Finding the biaxial strain in the (10-10) plane that gives La2Se2S (P-6m2) the wanted in-plane stress

For La2Se2S (P-6m2) we search for the biaxial strain in the (10-10) plane that gives an in-plane stress of -1.263 GPa within 0.200 GPa. Each run is a PBE calculation in GPAW. Runs are possible only at -2.4, -1.2, +1.2 and +2.4 %.

At +1.2 % the result is 0.745 GPa. The current result is too high. It helps to recall that more stretching needs more tensile stress. Following that, we moved to -1.2 %, with a result of -0.808 GPa. Fitting a straight line to the last two runs gives an estimate of about -1.9 %. We take -2.4 %, as close as we can get, and obtain -1.665 GPa. The search ends without a match. The target of -1.263 GPa lies between the results for -2.4 % and -1.2 %, which are neighbouring settings, but neither result is within the tolerance. The closer one is -2.4 %, with -1.665 GPa. A straight line between the two results reaches the target at about -1.8 %.

For reference, here are all the runs from this entry, in the order they were done.

| strain (%) | in-plane stress (GPa) |
|---|---|
| 1.2 | 0.745 |
| -1.2 | -0.808 |
| -2.4 | -1.665 |